Among 9 films with (11-20) faces that contain nitrogen, a crystal with a maximum atomic spin moment of 1.77 μB (tolerance 0.08 μB) was sought. Each candidate was calculated in turn with PBEsol in VASP.

From earlier calculations, the density of states near the Fermi level was available for every candidate:

| candidate | crystal structure | film | DOS within 0.2 eV of the Fermi level (states/eV per atom) |
|---|---|---|---|
| TiCrCN(11-20) | R3m | 8.9 Å | 0.56 |
| TiN(11-20) | WC type | 5.7 Å | 0.64 |
| Hf2CrCN2(11-20) | P3m1 | 9.5 Å | 0.29 |
| Na2MnN2(11-20) | P-3m1 | 4.5 Å | 0.43 |
| MgMnMo2N4(11-20) | P-3m1 | 4.3 Å | 0.56 |
| HfTiN2(11-20) | P-6m2 | 8.9 Å | 0.57 |
| Ti4AlCoN2(11-20) | P-6m2 | 4.4 Å | 0.71 |
| CrMo3C2N2(11-20) | P-3m1 | 4.2 Å | 0.73 |
| TaVN2(11-20) | P-6m2 | 5.7 Å | 0.53 |

Previous results for films with (11-20) faces that contain nitrogen had shown that a higher density of states near the Fermi level was mostly accompanied by a smaller maximum atomic spin moment, and the next pick was based on this.

Run one was done for HfTiN2(11-20) and gave 0.30 μB. The value was below the target. Hf2CrCN2(11-20) followed, with a lower density of states near the Fermi level of 0.29 states/eV per atom, and yielded 1.81 μB. The result met the target of 1.77 μB within the tolerance, so this was the crystal being sought.